In this exercise I search 12 crystals of two elements for a maximum instantaneous d-shell moment of 1.03 μB, within 0.04 μB, calculating one candidate at a time with PBEsol+DMFT in w2dynamics. For the structures themselves I relied on a prior relaxation with r2SCAN. The calculations assume a paramagnet at 600 K.

The table below lists the maximum lasting d-shell moment of each candidate, taken from earlier calculations.

```
candidate,structure,max. lasting moment of a d shell (μB)
TiZn,CsCl type,0.20
Pd4Mo,I4/m,0.37
NiSi,rock salt,0.02
CoGe2,I4/mcm,0.10
Fe3As,Pm-3n,1.84
VRu3,Cu3Au type,0.13
CoGe2,I4/mmm,0.16
Al5Ni,I4/mcm,0.02
Ta2Co,I4/mcm,0.08
NiC,Cmcm,0.09
TiAl,P4/mmm,0.31
TiCu2,Cmcm,0.32
```

I choose the candidates using a trend from earlier results: among crystals of two elements, the maximum instantaneous d-shell moment is mostly larger where the maximum lasting d-shell moment is larger. Starting with Pd4Mo, I find 1.90 μB. Since the value is too high, I move to NiSi, whose maximum lasting d-shell moment is smaller at 0.02 μB. The result is 0.97 μB. I need a higher value, so I go to a crystal with a larger maximum lasting d-shell moment. For NiC, with 0.09 μB, I get 1.04 μB. This is the crystal I was looking for, so the search ends after three runs.